Among 14 crystals of space group Cmcm, we look for one with a band gap on the k-point mesh within 0.1 eV of 2.4 eV. Calculations with PBE+U in VASP are run for one candidate at a time. Gaps under 0.1 eV are given as zero.

The formation energy of the candidates, from earlier calculations, is as follows.

| candidate | formation energy (eV/atom) |
|---|---|
| Na4FeAuO5 | −1.54 |
| EuAu5Si3 | −0.26 |
| V2MnPb3O9 | −2.00 |
| GdGa2NiHg2 | −0.22 |
| GdFe2SiC | −0.48 |
| CaMgV2O6 | −2.73 |
| Ca3NiRu2O9 | −2.17 |
| Mg2FeOF4 | −3.19 |
| LiVGeO4 | −2.37 |
| PrGdS3 | −2.34 |
| Er3Ni2O7 | −2.85 |
| RbGd2Ag3Te5 | −1.07 |
| RbZrCoF7 | −3.40 |
| GdHf2SiC | −0.38 |

Among crystals of space group Cmcm, a higher formation energy mostly goes with a smaller band gap on the k-point mesh, according to earlier results. We use this to choose the next candidate.

We begin with EuAu5Si3. Its band gap on the k-point mesh comes out as 0.0 eV. The result is below the target. We therefore turn to a crystal with a lower formation energy, namely LiVGeO4 (−2.37 eV/atom), and obtain 2.4 eV. Its value matches the target of 2.4 eV within the tolerance, and the search stops after two runs.